For MoSe2 (P6_3/mmc), the strain along [0001] under uniaxial stress is to be found at which the band gap equals 1.21 eV within 0.01 eV. To this end, a series of calculations is performed in VASP with G0W0@PBE. The calculations were performed on crystal structures that had first been relaxed with PBE+D3(BJ). Runs were possible at -1, 0, +1 and +2 % only, and the discussion below is confined to these settings.

At −1 %, the initial calculation yields a value of 1.03 eV.

The value obtained at the extreme setting used first is too low. This leaves only the settings on one side to be examined, beginning with +1 %, for which the calculation gives 1.15 eV.

The straight line defined by the last two results crosses the target at roughly +2.0 %. The run at +2 %, the nearest setting, gives 1.21 eV.

This lies within the tolerance, and the search therefore ends after three runs.

The runs described above are collected in the table below, in the order in which they were carried out.

```
strain (%)  band gap (eV)
−1                   1.03
1                    1.15
2                    1.21
```